To find the strain along [001] under uniaxial stress at which Mg2CdPI2Cl (P4/mmm) had a mean nearest-neighbour distance of 2.8481 Å, within 0.0010 Å, a series of PBE calculations was run in VASP. Runs were possible at -2, -1, 0, +1 and +2 % and at no intermediate or further settings.

The first run, at 0 %, gave 2.8422 Å. Too low a value had been obtained, and with only one run the direction was unclear. At -2 %, the second run gave 2.8539 Å. A straight line through the last two runs reached the target at about -1.0 %. The nearest available setting was -1 %, which gave 2.8479 Å. The result lay within the tolerance of the target, so the search for 2.8481 Å was complete after three runs.